## Which strain along [001] under uniaxial stress yields the wanted uniaxial stress for SrTi2PbO6 (Fm-3m)

At what strain along [001] under uniaxial stress does SrTi2PbO6 (Fm-3m) have a uniaxial stress of 5.21 GPa, within 0.50 GPa? r2SCAN runs in VASP are used to find out. At -2, -1, +1 and +2 % a run is possible, and at no other setting.

At -1 %, the first result is -2.84 GPa. Because more stretching needs more tensile stress, a value that is too low calls for a move toward +2 %. There the result is 4.90 GPa. That is within the tolerance of the target, so the search ends.